Calculations with r2SCAN in VASP are used to find the biaxial strain in the (100) plane at which the in-plane stress of ZrHfTi2O8 (C2/m) matches -1.51 GPa, with a tolerance of 0.30 GPa. Runs were possible at -1, -0.5, +0.5 and +1 % only, and the discussion below is confined to these settings.

A first run is made at +0.5 %, yielding 1.63 GPa. At -0.5 %, the calculation gives -1.60 GPa. This setting was selected because the preceding value was too high and because more stretching needs more tensile stress. This lies within the tolerance, and the search therefore ends after two runs. By interpolation between the results, the setting for exactly -1.51 GPa is estimated at about -0.472 %.